Which of 11 crystals that contain sulfur has an effective electron mass of 0.15 mₑ, within 0.01 mₑ? We calculate the effective electron mass one candidate at a time with r2SCAN in the unnamed plane-wave code.

Previously calculated band gaps of the candidates are given below.

```
candidate       structure  band gap (eV)
Ca3Zn2CdSe3S3        P31m          2.049
Zn4TeSe2S              Cm          1.339
Mg2CdSeS2          Cmc2_1          2.950
CdCu2SiSe2S2         Fmm2          1.097
YCuSO              P4/nmm          1.950
ZnCd8Hg3Se10S2         P1          0.669
Mg4TeS3                Pm          2.672
KLaHf2S6           P4/mmm          0.807
Zn3Ga3Sb2AsS3          Cm          0.646
GeSO3              P2_1/m          3.809
In3BiS6            P2_1/m          1.988
```

The choice is guided by earlier results for crystals that contain sulfur: those with a larger band gap mostly have a larger effective electron mass.

1. First, KLaHf2S6 is calculated: 0.29 mₑ.
2. The value is too high. Zn3Ga3Sb2AsS3, with a smaller band gap (0.646 eV), gives 0.15 mₑ.

With this result, the crystal matching 0.15 mₑ is found.